We want to find the strain along [1-100] under uniaxial stress at which the volume per atom of Al2AsP (R3m) comes to 21.35 Å³, to within 0.01 Å³, using GFN1-xTB calculations in tblite 0.8.0. Only the settings -1.5, -1, -0.5 and 0 % are available for runs.

At 0 %, the starting point, the result is 21.45 Å³.

Our current value was too high. Physics helps here: stretching a crystal usually gives it more volume. That fixes the side of the next setting, -1 %, and the run there gave 21.36 Å³.

This lies close enough to the target value of 21.35 Å³, so no further runs are needed.